Matching a required transverse speed of sound within a set of crystals that contain selenium

Aim: among 12 crystals that contain selenium, find one with a transverse speed of sound of 1.654 km/s (tolerance 0.050 km/s). Each candidate is calculated in turn with SevenNet-l3i5, using SevenNet 0.13.0. Candidates with their known mean atomic mass:

| candidate | mean atomic mass (u) |
|---|---|
| MgCd2Se2S (I-4m2) | 73 |
| W3SeO12 (R-3) | 51 |
| Ca5Se4O (I4/mmm) | 53 |
| Sn5SeS4 (C2/m) | 80 |
| Mg4Hg2TeSe5 (P3m1) | 85 |
| Cu2HgSiTeSeS2 (Cm) | 78 |
| Cd4PbSe5 (C2/m) | 105 |
| Gd8Se3SO8 (P-3m1) | 83 |
| Mg2Cd2SeS3 (Cm) | 56 |
| YBiSeO2 (Cmcm) | 82 |
| Cd4TeSeS2 (P3m1) | 90 |
| ZnHg4Te4Se (I-4) | 146 |

In earlier results for crystals that contain selenium, a lower transverse speed of sound was mostly found together with a higher mean atomic mass. This steers the choice.

Started with MgCd2Se2S. Its transverse speed of sound comes out at 1.946 km/s. The value is too high, so the next pick has a higher mean atomic mass. Mg4Hg2TeSe5, with 85 u, gives 1.720 km/s. A straight line through the last two results puts the target at a mean atomic mass of about 89 u. Nearest of those left is Cd4TeSeS2, at 90 u, and it gives 1.627 km/s. This is the crystal sought (target 1.654 km/s). Search stopped after three runs.